## The ionisation energy across sheets that contain tungsten and how to hit a target

To find which of 8 sheets that contain tungsten has an ionisation energy of 4.9 eV within 0.1 eV, we run r2SCAN+rVV10 calculations in the unnamed plane-wave code, one candidate at a time. From earlier calculations, we have the following values of mean nearest-neighbour distance for the candidates.

| candidate | form | mean nearest-neighbour distance (Å) |
|---|---|---|
| WMoS4 | single layer | 2.4015 |
| ZnWO4 | 2 layers | 1.8419 |
| WS2 | parallel, S over S | 2.4062 |
| WTe2 | 3 layers | 2.7220 |
| WMoTe4 | 4 layers | 2.7206 |
| WMoSe4 | 2 layers | 2.5263 |
| WMoO6 | 2 layers | 1.7672 |
| Ag2WSe4 | single layer | 2.4373 |

Among sheets that contain tungsten, earlier results indicate that the mean nearest-neighbour distance and the ionisation energy tend to move in opposite directions. This is used to guide the choice. The search opens with WMoS4, and its ionisation energy is 6.1 eV. That is too high, so we turn to a crystal with a larger mean nearest-neighbour distance: WMoTe4, whose mean nearest-neighbour distance is 2.7206 Å. It gives 4.9 eV. This candidate meets the target. For WMoTe4 we obtain 4.9 eV, and the search ends after two runs.